Question: at which pressure does the band gap of BaCaZrHfO6 (Pmmm) reach 6.03 eV, within 0.01 eV? Answered by calculations with PBE0@PBE in GPAW. Geometries come from an earlier relaxation with PBEsol. Runs can be set up at 0, 3, 6 and 9 GPa. Intermediate settings are not possible.

Starting at 0 GPa, the result is 5.97 eV.

The starting setting was the end of the available range, and its value was too low. The search can move in one direction only. Next: 6 GPa, giving 6.03 eV. The target was 6.03 eV, and this result is within tolerance. Done.